**Finding the pressure that gives YSc6InN8 (C2/m) a chosen change in volume per atom**

Which pressure gives YSc6InN8 (C2/m) a change in volume per atom of -2.9 %, within 0.2 %? We find out by calculation with PBE in Quantum ESPRESSO. Runs are available only at 3, 6, 9 and 12 GPa.

We begin at 12 GPa. The result is -5.5 %. The search starts at the edge of the range of settings. That first value is already too low. So every remaining candidate lies on one side. Next comes 6 GPa. The result is -3.0 %. The result is close enough to -2.9 %. The search is complete after two runs.